Here we search 14 films that contain tantalum for one with a density of states near the Fermi level of 0.60 states/eV per atom, with a tolerance of 0.04 states/eV per atom. Each step is a PBE calculation in VASP for a single candidate. Here is the mean nearest-neighbour distance for each candidate, as found in earlier calculations.

```
candidate,crystal structure,film,mean nearest-neighbour distance (Å)
TaNbN2(010),–,"12 Å, N at the surface",2.027
Ta2NbC3(001),I4/mmm,13.5 Å,2.185
TaSi2(0001),P6_422,6.6 Å,2.607
Ta3Si4Ge2(001),C2,13.3 Å,2.601
Ta2VC3(110),I4/mmm,6.6 Å,2.105
TaSiC2(11-20),R3m,9.6 Å,1.916
TaNbC2(10-10),R-3m,3.7 Å,2.103
Ta3Co2Mo(110),Fmm2,6.4 Å,2.504
Ta5Mo2N7(11-20),–,"10 Å, Mo at the surface",2.163
TaN(11-20),WC type,5.9 Å,2.119
ZrTa5C6(100),C2/m,14.4 Å,2.196
ZrTaMo(010),Cmmm,6.9 Å,2.706
TaNi3(001),Pmmn,9.1 Å,2.500
TaWCO(11-20),P3m1,9.1 Å,1.984
```

Earlier results for films that contain tantalum show that those with a larger mean nearest-neighbour distance mostly have a higher density of states near the Fermi level. We can use this to guide our choice. To begin, we take TaNbN2(010), which gives 0.42 states/eV per atom. We are below the target, so we go to Ta2NbC3(001), whose mean nearest-neighbour distance of 2.185 Å is larger. This gives 0.31 states/eV per atom. Against our expectation, Ta2NbC3(001) gives a result further from the target. Clearly more than the mean nearest-neighbour distance matters here, and we carry on. Since the value falls short, we look for a larger mean nearest-neighbour distance. TaNi3(001) has 2.500 Å, and its result is 0.63 states/eV per atom. We are now close enough to the target of 0.60 states/eV per atom, and this crystal is the one we wanted.